### Search over strain along [1-100] under uniaxial stress for a chosen volume per atom of Al2SbAs (P3m1)

Which strain along [1-100] under uniaxial stress gives Al2SbAs (P3m1) a volume per atom of 24.975 Å³, within 0.020 Å³? Each run is a PET-OMAD-S+D3(BJ) calculation in UPET 0.3.1. Calculations can be done at -1, 0, +1 and +2 % only.

Run 1 at 0 % yields 25.094 Å³. So far the result is too high. Because stretching a crystal usually gives it more volume, the search moves to -1 %. The result there is 24.986 Å³. That is near enough to 24.975 Å³, so the search ends after two runs.